Finding the share of N replaced by P that gives BN (single layer) a chosen mean nearest-neighbour distance

At which share of N replaced by P does the mean nearest-neighbour distance of BN (single layer) reach 1.44 Å, within 0.02 Å? This section answers the question with GFN1-xTB calculations in tblite 0.8.0. The runs can only be made at the following settings: 0, 33.3, 66.7 and 100 %.

A first calculation at 33.3 % yields 1.54 Å. We are above the target, but one run cannot tell us the direction. A second run at 66.7 % gives 1.60 Å. That step moved away from the target. We therefore go to the other side, to 0 %, which gives 1.45 Å. This is within the tolerance, so the search ends after three runs.